## Setting strain along [0001] under uniaxial stress so that AlFe2BiO6 (R3) has the wanted minimum direct gap

Search over strain along [0001] under uniaxial stress for AlFe2BiO6 (R3): the minimum direct gap should come to 1.42 eV within 0.01 eV. Calculations: SCAN, VASP 6.6.1. The crystal structures had been relaxed with PBEsol before these calculations. The available settings are -0.75, 0, +0.75 and +1.5 %, and no runs can be made at other values.

Run 1 at 0 % yields 1.38 eV. This is too low, but one point gives no direction. Trying −0.75 %, which gives 1.35 eV. On a straight line through the last two runs, the target falls at about +1.00 %. The run at +0.75 %, closest to that, gives 1.42 eV. This is within the tolerance, so the search ends.